Search among 12 crystals of the CsCl type for one with a maximum zone-centre phonon frequency without LO shift of 289.11 cm⁻¹, with a tolerance of 7.00 cm⁻¹. The maximum zone-centre phonon frequency without LO shift of each candidate is calculated in turn, with PBEsol in GPAW.

Already available for every candidate is the mean atomic mass, listed here.

| candidate | mean atomic mass (u) |
|---|---|
| CdCu | 87.98 |
| ScRu | 73.01 |
| MgMn | 39.62 |
| AlCu | 45.26 |
| MnNi | 56.82 |
| CoGe | 65.78 |
| SrHg | 144.11 |
| AgF | 63.43 |
| HfRu | 139.78 |
| LaHg | 169.75 |
| GaRu | 85.40 |
| MgIn | 69.56 |

Previous data on crystals of the CsCl type link a higher mean atomic mass to a lower maximum zone-centre phonon frequency without LO shift in most cases, and that steers which candidate comes next.

1. Starting with GaRu, the result is 223.08 cm⁻¹.
2. The result lies below the target, so the search moves to a lower mean atomic mass. MgMn, at 39.62 u, gives 286.52 cm⁻¹.

That matches the target within tolerance, and the search ends with this crystal.